# Selecting from crystals that contain indium by transverse speed of sound

This section searches 10 crystals that contain indium for one with a transverse speed of sound of 2.7 km/s, within 0.1 km/s, calculating one candidate at a time with PET-OMat-S in UPET.

From earlier calculations, the volume per atom of every candidate is already known, as listed below.

```
candidate           volume per atom (Å³)
AlGa4InAs5P (Cm)                  24.181
Hf3InN4 (Pm-3m)                   12.080
Ga2In2Sb3As (Cm)                  31.442
InAuSb2 (R3m)                     32.947
In2CuAgSe4 (Aem2)                 27.272
Al2InP3 (Cmc2_1)                  22.496
ScAl2In3N6 (P2/m)                 11.356
In4As3P (R3m)                     28.839
Ga3In2As3P2 (Cm)                  24.736
In3Ni6CuAu2 (Pmm2)                16.412
```

Guiding the choice is a trend seen in earlier results for crystals that contain indium: a larger volume per atom mostly goes with a lower transverse speed of sound.

A first calculation, for Al2InP3, yields a transverse speed of sound of 3.6 km/s. Too high. Moving to a larger volume per atom, the next choice is In4As3P (28.839 Å³), which yields 2.3 km/s. According to a straight line through the last two results, the target corresponds to a volume per atom near 26.887 Å³. In2CuAgSe4, whose volume per atom of 27.272 Å³ is closest among those left, yields 1.7 km/s. Contrary to the rule of thumb, the result for In2CuAgSe4 is further from the target. The volume per atom alone does not settle the matter, and the search proceeds. Since the result is too low, the next candidate has a smaller volume per atom. AlGa4InAs5P, with 24.181 Å³, gives 2.8 km/s. This is the crystal that was looked for, and the search ends here.